For AlRu (CsCl type), the shear strain between [001] and [110] is varied until the mean nearest-neighbour distance equals 2.5556 Å within 0.0030 Å. All runs use AM05 in VASP. No settings other than 0, +1.5, +3 and +4.5 % are available for runs.

First, 0 % is tried, giving 2.5758 Å. An extreme setting was used first and produced a result above the target. Only one side of the range is left to search. +3 % gave 2.5394 Å. A linear estimate from the last two runs puts the target near +1.7 %. The closest setting available is +1.5 %, which gives 2.5576 Å. This result lies within the tolerance, so no further runs are needed. Total: three runs.